### Screening crystals of three elements by band gap: a guide for beginners

In this example we have 11 crystals of three elements and want to find one whose band gap is 4.8 eV, within 0.2 eV. The band gap is calculated for one candidate at a time, using r2SCAN in VASP 6.6.1. The structures used here were not relaxed with the same method but had been relaxed beforehand with PBE. The following table lists the candidates together with their mean atomic mass, which is already known.

| candidate | structure | mean atomic mass (u) |
|---|---|---|
| Ti3MoN2 | Imm2 | 44.59 |
| MgCd3O4 | Pm-3m | 53.19 |
| ZnSnN2 | R3m | 53.03 |
| CaPd2Ge2 | I4/mmm | 79.64 |
| Sc3AlO6 | R3 | 25.78 |
| PbTiO3 | R3m | 60.61 |
| ScNbH2 | Pmmm | 34.97 |
| GeC2O6 | C222 | 21.41 |
| TaFe8W3 | P3m1 | 98.27 |
| InCu7O4 | P2/m | 51.97 |
| Na2SO4 | Fddd | 20.29 |

Earlier work on crystals of three elements shows a trend that helps here, since a higher mean atomic mass tends to come with a smaller band gap. Following this trend, we can pick the next candidate more sensibly. Our first choice is PbTiO3. Its band gap turns out to be 2.7 eV. To bring the value up toward the target, we pick a crystal with a lower mean atomic mass, namely ScNbH2 with 34.97 u. It yields 0.0 eV. The rule of thumb did not work for ScNbH2, whose result lies further from the target. The mean atomic mass is evidently not the whole story, and we keep searching. Since the result is too low, the next candidate should have a lower mean atomic mass. Na2SO4, at 20.29 u, gives 5.7 eV. From a linear estimate based on the last two results, the target lies at a mean atomic mass of about 22.61 u. Among those left, GeC2O6 is nearest (21.41 u) and gives 4.6 eV. With this result we have found the crystal we were after, and no further calculations are needed. In total, the search for 4.8 eV took four runs.